The density of Si2GeC (P3m1) as a function of pressure

For Si2GeC (P3m1) I wanted the pressure at which the density reaches 3.983 g/cm³, within 0.010 g/cm³. I searched for it with PBEsol calculations in VASP 6.6.1. Runs can be done at 0, 2, 4 and 6 GPa and at no other setting.

The first run, at 0 GPa, gave 3.903 g/cm³. At this point the result was too low. It is known that pressure raises the density, and that told me which side to search on. The next setting was 2 GPa, with a result of 3.979 g/cm³. Since this lies within the tolerance, no further runs were needed. The search took two runs in total.